The task is to find the biaxial strain in the (001) plane that brings the volume per atom of Hf4CN (I-4m2) to 15.51 Å³, within 0.02 Å³, with PBEsol calculations in VASP. Calculations are available only at -2.25, -1.5, -0.75 and 0 %.

Starting at 0 %, the result is 15.66 Å³.

The value so far is too high. Since stretching a crystal usually gives it more volume, the next setting is -0.75 %, which gives 15.50 Å³. The result meets the target of 15.51 Å³ within the tolerance, so the search stops here.